The aim is to determine at which thickness of a film with (0001) faces the work function of Li (hcp) reaches 3.290 eV, within 0.006 eV. This is addressed with calculations at the PBEsol level in ABINIT. Calculations are available only at 5, 10, 15 and 20 Å.

Initially, a run is made at 10 Å. It returns 3.387 eV. This is above the target. As a single run does not show which direction to take, a second run is made at 15 Å. It gives 3.302 eV. The direction of the last step was correct, but its size was not sufficient. A run further on, at 20 Å, yields 3.286 eV. This is within the tolerance of the target, and the search ends here.